### A search among crystals of space group Imma for a prescribed effective electron mass

Calculations with PBE, performed in CP2K for one candidate at a time, are used to find which of 9 crystals of space group Imma has an effective electron mass of 0.86 mₑ to within 0.02 mₑ. Earlier calculations provide the band gap for every candidate, as given in the following table.

| candidate | band gap (eV) |
|---|---|
| CsAlSO | 2.89 |
| ZrHfS4 | 0.53 |
| BaZrPb2O7 | 0.57 |
| BaZrSi2O7 | 2.09 |
| YAlO3 | 4.39 |
| LaYZr2O7 | 3.45 |
| BaZrSn2O7 | 2.08 |
| SiO2 | 6.13 |
| LiBiI4 | 1.60 |

In earlier results for crystals of space group Imma, the crystals with a larger band gap mostly also have a larger effective electron mass. The search makes use of this. The first calculation, for ZrHfS4, gives 0.31 mₑ. The value is below the target. A larger band gap is therefore sought, and BaZrSi2O7 (2.09 eV) is calculated next, giving 0.87 mₑ. This result matches the target within the tolerance, so the crystal is the one being looked for. The search required two runs.